## Search over biaxial strain in the (001) plane for a target volume per atom of InP (zinc blende)

The target was a volume per atom of 24.6 Å³, within 0.1 Å³, for InP (zinc blende), to be reached by choosing the biaxial strain in the (001) plane. The calculations were done with PBEsol in GPAW 26.7.0. The calculations could be set up only at the following settings: -3, -1.5, 0, +1.5 and +3 %.

The search began at 0 %, which gave 25.3 Å³.

The last value was too high. The next setting, -3 %, was taken from the side indicated by the fact that stretching a crystal usually gives it more volume, and the run gave 24.6 Å³.

That value was close enough to 24.6 Å³, and the search stopped there, having taken two runs.